Tuning the volume per atom of CeRu2Si2 (I4/mmm) through the strain along [100] under uniaxial stress

Using PBEsol in VASP, we search for the strain along [100] under uniaxial stress that gives CeRu2Si2 (I4/mmm) a volume per atom of 16.42 Å³, within 0.01 Å³. At settings other than -3, -2, -1 and 0 %, no runs could be done.

The first run, at 0 %, gives 16.56 Å³. Up to this point the value was too high. It is known that stretching a crystal usually gives it more volume, so the search moved to -1 % and obtained 16.52 Å³. A straight line through the last two runs reaches the target at about -3.5 %. The nearest available setting is -3 %, which gives 16.42 Å³. The difference from the target is within the tolerance, and the search was complete after three runs.